### Which of the crystals with the cubic perovskite structure reaches a target transverse speed of sound

Among 9 crystals with the cubic perovskite structure, we look for one with a transverse speed of sound of 2.6 km/s, within 0.1 km/s, calculating each candidate separately with SevenNet-l3i5 in SevenNet. For each candidate, the mean nearest-neighbour distance is already available from earlier calculations.

```
candidate  mean nearest-neighbour distance (Å)
LaAlSe3                                  2.670
BaSiO3                                   2.078
GeSnO3                                   2.184
ScInO3                                   2.202
BaPbO3                                   2.359
BaGeO3                                   2.159
InCoO3                                   2.009
BaSnO3                                   2.267
PbTiO3                                   2.150
```

Within crystals with the cubic perovskite structure, those with a larger mean nearest-neighbour distance have mostly shown a lower transverse speed of sound in earlier results, and this guides the search. Calculating PbTiO3 first gives a transverse speed of sound of 3.3 km/s. This is too high, so a crystal with a larger mean nearest-neighbour distance is tried next: BaSnO3, whose mean nearest-neighbour distance is 2.267 Å. It gives 3.6 km/s. For BaSnO3, the result moved away from the target. This shows that the mean nearest-neighbour distance is not the whole story. The search goes on from here. To bring the value down, the search moves to a larger mean nearest-neighbour distance. With 2.670 Å, LaAlSe3 is chosen, and it gives 2.6 km/s. That matches the target of 2.6 km/s, so this is the crystal that was sought.